Goal: find which of 9 crystals of three elements has an effective electron mass of 0.389 mₑ, within 0.020 mₑ. We calculate the effective electron mass one candidate at a time with PBE+U in VASP.

The table lists the band gap of every candidate, taken from earlier calculations.

```
candidate         band gap (eV)
ZnGeN2 (R-3m)             0.831
GeC2O6 (C222)             3.655
Ag4SO (P-43m)             0.730
CaCdF4 (Cmmm)             4.444
MnCdSe2 (Cm)              1.101
Li6ZnS4 (P6_3mc)          3.223
Zn2TeSe (P3m1)            0.648
Zn2TeS (R3m)              0.461
Zn2SeS (P3m1)             1.717
```

For crystals of three elements, earlier results link a larger band gap to a larger effective electron mass in most cases. That guides which candidate comes next. We begin the search at ZnGeN2, which yields 0.348 mₑ. The result lies below the target. Next is MnCdSe2, whose band gap is larger (1.101 eV), and it yields 0.127 mₑ. Against expectation, MnCdSe2 takes us further from the target. Clearly the band gap is not the only factor. We carry on. We need a higher value and turn to Li6ZnS4, with a larger band gap of 3.223 eV. It returns 0.375 mₑ. This crystal is the one the search looks for, so it stops here.